The question here is at which isotropic strain the volume per atom of TiC (rock salt) reaches 10.22 Å³, within 0.08 Å³. It is answered with PBE calculations in the unnamed plane-wave code. For this question the available runs cover 0, +1.33, +1.45 and +5.04 % only.

The search begins at +5.04 %, where the result is 11.78 Å³. So far the result is too high. It is known that a stretched lattice has more volume per atom, so +1.33 % is the natural next step, and it gives 10.58 Å³. Taking a straight line through the previous two runs, the target falls at about +0.22 %, and the closest setting that can be used, 0 %, produces 10.17 Å³. The value is close enough to the target of 10.22 Å³, which ends the search after three runs.